# Finding the biaxial strain in the (0001) plane at which MoS2 (P6_3/mmc) reaches a target density

We wanted to find the biaxial strain in the (0001) plane at which the density of MoS2 (P6_3/mmc) came to 5.49 g/cm³, within 0.01 g/cm³, and answered this with LDA calculations in CP2K 2026.2. The available settings were -3, -2, -1 and 0 %, and no calculations were made between or beyond them.

We began at −1 % and obtained 5.32 g/cm³. The result so far was too low. Since stretching a crystal usually lowers its density, the next run used −2 %, which gave 5.40 g/cm³. A straight line through the last two runs reached the target at about −3.1 %. The nearest available setting was −3 %, which gave 5.49 g/cm³. The value was within the tolerance of the target, which ended the search.